Finding the share of Zn replaced by Cd at which ZnTe (zinc blende) reaches the wanted volume per atom

Using PBEsol in Quantum ESPRESSO 7.5, I looked for the share of Zn replaced by Cd that brings the volume per atom of ZnTe (zinc blende) to 32.6 Å³, to within 0.3 Å³. Keep in mind that we can run it at 0, 25, 50, 75 and 100 %, and at no other setting.

At 100 %, the first calculation gave 34.4 Å³. The first run was at one end of the available settings, and its result came out too high. That leaves only the settings on one side, so the next run used 75 %, which gives 32.6 Å³. This result is close enough to 32.6 Å³, so no further runs are needed. The search took two runs in total.